Finding the share of Si replaced by Pb that gives Si3Ge3SnC (Amm2) a chosen lattice parameter c

The question here is at which share of Si replaced by Pb the lattice parameter c of Si3Ge3SnC (Amm2) reaches 12.1066 Å, to within 0.0600 Å. We answer it with r2SCAN calculations in the unnamed code. The available settings are 0, 33.3, 66.7 and 100 %. Any answer therefore has to be one of these values.

To start, we try 33.3 %, which gives 11.2887 Å. This is too low, and a single run does not tell us which way to go. So we make a second run, at 66.7 %, which gives 11.8050 Å.

A straight line through the last two runs reaches the target at about 86 %. The nearest available setting is 100 %, which gives 12.1442 Å. That is close enough to the target of 12.1066 Å, and no further runs were needed. In total the search took three runs.